Using SevenNet-l3i5 as run in SevenNet, calculations are performed for FeMoB2 (Pmc2_1) at several values of the biaxial strain in the (100) plane until its mean nearest-neighbour distance lies within 0.0004 Å of 2.0076 Å. For this question, the available settings are -2, -1, 0, +1 and +2 %. Runs at any setting in between cannot be made.

Starting at 0 %, the calculation returns 2.0064 Å. Stretching a crystal usually moves its atoms apart, as is known from physics. With the current value too low, this fixes the side on which the next setting lies, and +1 % was therefore run. Its result was 2.0075 Å. This is close enough to the target to end the search, which took two runs in total.